### Selecting from crystals of space group Pm by minimum direct gap

This section searches 16 crystals of space group Pm for one with a minimum direct gap of 0.73 eV, within 0.10 eV, calculating one candidate at a time with r2SCAN in the unnamed code.

Known values of volume per atom, from earlier calculations, are collected in the table below for all candidates.

| candidate | volume per atom (Å³) |
|---|---|
| YMgGaSnN4 | 14.2 |
| Ga7BAs8 | 21.4 |
| TaNbV2O10 | 13.0 |
| Ba2SrTi3O9 | 12.7 |
| Ta3Al3N8 | 13.3 |
| Ga3SbAs2 | 24.7 |
| ZrSi2Ge3N8 | 12.4 |
| HfTi3O8 | 17.5 |
| Si5SnN8 | 11.3 |
| Zn3HgS4 | 21.0 |
| Ge5SnN8 | 13.0 |
| Al2In2BiAs3 | 27.7 |
| Si4GePbN8 | 11.8 |
| WSnO5 | 13.5 |
| TaVO5 | 12.4 |
| GaIn3N4 | 14.5 |

Earlier results for crystals of space group Pm show that those with a larger volume per atom mostly have a smaller minimum direct gap. This guides the choice of candidates. First comes Ga3SbAs2, whose minimum direct gap comes out as 0.23 eV. This is too low, so a crystal with a smaller volume per atom comes next: Ga7BAs8, whose volume per atom is 21.4 Å³. It gives 0.79 eV. Ga7BAs8 meets the target with 0.79 eV, after two runs.